Finding the thickness of a film with (110) faces that gives AlCo (CsCl type) the wanted work function

My target is a work function of 4.527 eV for AlCo (CsCl type), with a tolerance of 0.010 eV. I vary the thickness of a film with (110) faces and calculate each setting with PBE in GPAW 26.7.0 with local orbitals. I have set up calculations at 4, 8.1, 12.1 and 16.1 Å only. Settings between these values are not possible.

I started at 8.1 Å, which gives 4.776 eV. The value is above the target, and with a single point I cannot tell which way to move. I tried 16.1 Å next and got 4.783 eV. The last step went the wrong way. The next run, at 4 Å on the opposite side, gives 4.524 eV. That is close enough to the target of 4.527 eV, and the search ends here.

The following table gathers the runs discussed above, listed in the sequence in which I performed them.

| thickness (Å) | work function (eV) |
|---|---|
| 8.1 | 4.776 |
| 16.1 | 4.783 |
| 4 | 4.524 |